Finding the biaxial strain in the (001) plane that gives CoNi (P4/mmm) a wanted density

We want the density of CoNi (P4/mmm) to come to 9.490 g/cm³, within 0.009 g/cm³, by changing the biaxial strain in the (001) plane. Calculations with PBEsol in VASP show when it does. Keep in mind that runs can be done at -0.75, 0, +0.75 and +1.5 % and nowhere in between.

At +0.75 %, the first result is 9.369 g/cm³. The value is too low. Since stretching a crystal usually lowers its density, the next setting to try is 0 %, which gives 9.427 g/cm³. From the last two runs, a linear estimate puts the target at about −0.81 %. At −0.75 %, the nearest available setting, the result is 9.487 g/cm³. That is close enough to 9.490 g/cm³, so we stop.